Mean nearest-neighbour distance of crystals that contain yttrium: search for a set value

Of 10 crystals that contain yttrium, one with a mean nearest-neighbour distance of 2.32 Å, within 0.02 Å, is sought. Each candidate is calculated in turn with PET-OMat-S in UPET 0.3.1. The table gives the known mean atomic mass of each candidate.

\begin{tabular}{lrr}
\hline
candidate & structure & mean atomic mass (u) \\
\hline
LaYV2O6 & P4/mmm & 43 \\
RbYS2 & R-3m & 60 \\
Y4InN5 & Immm & 54 \\
YOF & P4/nmm & 41 \\
YScInN3 & P3m1 & 48 \\
YZnCu & Imm2 & 73 \\
YSc6GaN8 & C2/m & 34 \\
Y2MnFeO6 & Fm-3m & 38 \\
LuYNi2Sb2 & P-4m2 & 104 \\
YAl8Ni4 & I4/mmm & 42 \\
\hline
\end{tabular}

Earlier results for crystals that contain yttrium show that those with a higher mean atomic mass mostly have a larger mean nearest-neighbour distance. This guides the choice among the candidates. Run 1, YSc6GaN8: 2.20 Å. The result falls short of the target. Next: YAl8Ni4, whose mean atomic mass is higher (42 u). Result: 2.58 Å. Linear estimate from the last two results: mean atomic mass about 37 u. Closest remaining candidate: Y2MnFeO6, at 38 u. Result: 2.06 Å. Since the last result is too low, the next candidate has a higher mean atomic mass: YOF, at 41 u, giving 2.33 Å. The result matches the target 2.32 Å, so this is the crystal looked for. The search stops after four runs.